# Finding a crystal with a set effective electron mass among crystals that contain chlorine

This part of the report searches 8 crystals that contain chlorine for one with an effective electron mass of 0.4 mₑ, within 0.1 mₑ, and the effective electron mass of each candidate is calculated in turn with TPSS in Quantum ESPRESSO. The crystal structures used here had already been relaxed with r2SCAN before these calculations were carried out.

Earlier calculations provide the band gap of all the candidates, and these values are collected in the following table.

| candidate | structure | band gap (eV) |
|---|---|---|
| Cs2TiCl6 | Fm-3m | 2.5 |
| CsICl2 | R-3m | 2.4 |
| CsCuCl2 | Cmcm | 2.2 |
| KICl2 | R-3m | 2.3 |
| NaAgCl2 | P3m1 | 2.2 |
| CsKNaYCl6 | F-43m | 5.4 |
| Li5PS4Cl2 | Amm2 | 3.0 |
| RbICl2 | R-3m | 2.3 |

Earlier results for crystals that contain chlorine show that those with a larger band gap mostly also have a larger effective electron mass, and this trend was used to guide the choice of candidates.

The first calculation was done for Li5PS4Cl2, and the result is 1.2 mₑ. Because the last result is too high, CsCuCl2 was taken next, as its band gap of 2.2 eV is smaller, and the calculation gives 0.4 mₑ. CsCuCl2 meets the target with 0.4 mₑ, so the search ends after two runs.